The question was at which share of Se replaced by S the band gap of SiSe2 (Ibam) comes to 2.398 eV, within 0.060 eV. We answered it with RPBE+D3 calculations in VASP 6.6.1. The geometries come from an earlier relaxation with PBE+D3(BJ). The accessible settings are restricted to 0, 25, 50, 75 and 100 %.

The starting point was 25 %, which gave 1.796 eV.

The result fell short of the target. A second run at 50 % was needed to see which way to move, and it gave 2.084 eV.

The last two runs define a straight line that meets the target at roughly 77 %. The nearest setting we could use was 75 %, and it gave 2.364 eV.

This lies within the tolerance of the target value. No further runs are needed.